This entry searches 15 crystals of four elements for a maximum zone-centre phonon frequency without LO shift of 663.6 cm⁻¹. A deviation of 20.0 cm⁻¹ is accepted. Each candidate is calculated in turn with MACE-MPA-0 in MACE. Each candidate has a volume per atom from earlier calculations. These values are collected in the table.

```json
[
  {"candidate": "KMnCu3S4 (P-43m)", "volume per atom (Å³)": 21.19},
  {"candidate": "HfZnCu2Se4 (I-4)", "volume per atom (Å³)": 23.68},
  {"candidate": "TaFePb2O6 (Pmm2)", "volume per atom (Å³)": 13.60},
  {"candidate": "TiCo3Ru3Mo (P-4m2)", "volume per atom (Å³)": 13.15},
  {"candidate": "NbBiH2O6 (R-3)", "volume per atom (Å³)": 10.05},
  {"candidate": "In3AsPN (P3m1)", "volume per atom (Å³)": 23.62},
  {"candidate": "Li2Al2SeS3 (C2)", "volume per atom (Å³)": 20.98},
  {"candidate": "TiWSi2Ge2 (P4mm)", "volume per atom (Å³)": 14.62},
  {"candidate": "CaCu2PbSe4 (I-4)", "volume per atom (Å³)": 27.58},
  {"candidate": "ZrTi3CrN5 (I4mm)", "volume per atom (Å³)": 10.09},
  {"candidate": "CaHf2PbO6 (P4mm)", "volume per atom (Å³)": 14.32},
  {"candidate": "Ti2TaNbO8 (C222)", "volume per atom (Å³)": 12.49},
  {"candidate": "Ba2ZrSnS6 (P4/mmm)", "volume per atom (Å³)": 25.85},
  {"candidate": "Ge2BiSb3Se8 (C222)", "volume per atom (Å³)": 27.06},
  {"candidate": "Y2ScInN4 (Cm)", "volume per atom (Å³)": 13.54}
]
```

Earlier results for crystals of four elements show a trend. Those with a larger volume per atom mostly have a lower maximum zone-centre phonon frequency without LO shift. This guides the choice of candidate.

First, HfZnCu2Se4 is calculated. It gives 223.1 cm⁻¹. This is below the target. The next candidate should have a smaller volume per atom. The choice is TiCo3Ru3Mo (13.15 Å³), which gives 228.5 cm⁻¹. The target is higher. Hence NbBiH2O6 is tried, whose volume per atom is smaller at 10.05 Å³. Its value is 1169.8 cm⁻¹. The last two results, joined by a straight line, suggest a volume per atom of about 11.72 Å³. Among those left, Ti2TaNbO8 (12.49 Å³) is closest, and it gives 653.7 cm⁻¹. The crystal matches the target within the tolerance. No further candidates are needed.